I want to find which of 11 crystals that contain gallium has a Fermi velocity of 14.431 ×10⁵ m/s, within 0.400 ×10⁵ m/s. I calculate the Fermi velocity one candidate at a time with SCAN in VASP.

For reference, here is the mean nearest-neighbour distance of every candidate from earlier calculations.

```json
[
  {"candidate": "AlGaCo2 (Heusler)", "mean nearest-neighbour distance (Å)": 2.4406},
  {"candidate": "MgGa3 (Cu3Au type)", "mean nearest-neighbour distance (Å)": 2.9063},
  {"candidate": "TiGa (P4/mmm)", "mean nearest-neighbour distance (Å)": 2.7856},
  {"candidate": "GaN (WC type)", "mean nearest-neighbour distance (Å)": 2.1511},
  {"candidate": "GaInSe2 (P4/mmm)", "mean nearest-neighbour distance (Å)": 2.8351},
  {"candidate": "LiGa2Pt (Heusler)", "mean nearest-neighbour distance (Å)": 2.6116},
  {"candidate": "TiNbGa2 (Pmmm)", "mean nearest-neighbour distance (Å)": 2.7808},
  {"candidate": "ZrGaNi2 (Heusler)", "mean nearest-neighbour distance (Å)": 2.6144},
  {"candidate": "TiGa2 (P6/mmm)", "mean nearest-neighbour distance (Å)": 2.5980},
  {"candidate": "TaGa2Ni (I4/mmm)", "mean nearest-neighbour distance (Å)": 2.6496},
  {"candidate": "GaPb (CsCl type)", "mean nearest-neighbour distance (Å)": 3.1899}
]
```

For crystals that contain gallium, earlier results suggest that the Fermi velocity is mostly higher when the mean nearest-neighbour distance is larger. I pick the next candidate with this in mind. Starting with GaInSe2, I obtain a Fermi velocity of 8.564 ×10⁵ m/s. The result is too low. Next is GaPb, whose mean nearest-neighbour distance is larger at 3.1899 Å, and it gives 14.397 ×10⁵ m/s. This is the crystal I was looking for.